Search among crystals that contain gallium for a given band gap

Which of 10 crystals that contain gallium comes to a band gap of 0.25 eV, within 0.01 eV? Calculations with optB86b-vdW in VASP, made one candidate at a time, answer this. Earlier calculations give the formation energy for every candidate, as shown below.

```
candidate              formation energy (eV/atom)
AlGaSbP (P3m1)                              −0.28
AlGaCu (half-Heusler)                       −0.14
Sc3Ga2N5 (I4/mmm)                           −1.36
Mn3GaCo3Pb (P4mm)                            0.19
Y2Sc5GaN8 (C222)                            −1.77
Ga4TeSeS2 (P3m1)                            −0.55
Nb2GaC (R-3m)                               −0.53
Al3Ga3WO12 (R3)                             −2.50
Mn3GaCo3Si (P4mm)                           −0.17
AlGaInBiSb4 (I-4)                            0.06
```

For crystals that contain gallium, earlier results indicate that the band gap is mostly smaller where the formation energy is higher. I chose the candidates accordingly. A first calculation for AlGaInBiSb4 gave 0.00 eV. With the result too low, a lower formation energy was called for, and Mn3GaCo3Si (−0.17 eV/atom) came next, giving 0.00 eV. As the result was below the target, the next candidate needed a lower formation energy. AlGaSbP, with −0.28 eV/atom, gave 0.25 eV. With this result inside the tolerance, this crystal is the one sought, found after three runs.